### Picking a crystal from films that contain indium by its ionisation energy

Which of 10 films that contain indium had an ionisation energy of 5.684 eV, within 0.030 eV? To find out, we calculated the ionisation energy of one candidate at a time, using PBE in CP2K. The structures used here came from an earlier relaxation with PBEsol. Before starting, we collected the band gap of every candidate from earlier calculations, as shown in the following table.

```
candidate         crystal structure                    film  band gap (eV)
Li2ScInO4(100)                I-4m2                   4.2 Å            2.5
AlInAsP(11-20)                  R3m                   8.2 Å            1.3
Al2GaInP4(11-20)                R3m                   7.9 Å            1.4
AlIn2N3(010)                   Imm2                   5.1 Å            0.3
In3As2P(110)                      –  13 Å, P at the surface            0.6
InBi(110)               zinc blende                   9.5 Å            0.3
AlIn3N4(11-20)                 P3m1                   8.6 Å            0.7
InP(110)                zinc blende                   8.3 Å            1.3
GaInSb2(11-20)                 P3m1                   4.5 Å            1.3
KInS2(110)                    I-42d                  10.1 Å            2.2
```

Among films that contain indium, a larger band gap had mostly gone together with a higher ionisation energy in earlier results. This pattern helped us decide which candidate to try.

Our first calculation was for AlInAsP(11-20), which gave 5.462 eV. Since the value was too low, the next candidate needed a larger band gap. We took Al2GaInP4(11-20) (1.4 eV), which gave 5.679 eV. This crystal met the target of 5.684 eV within the tolerance, so we stopped.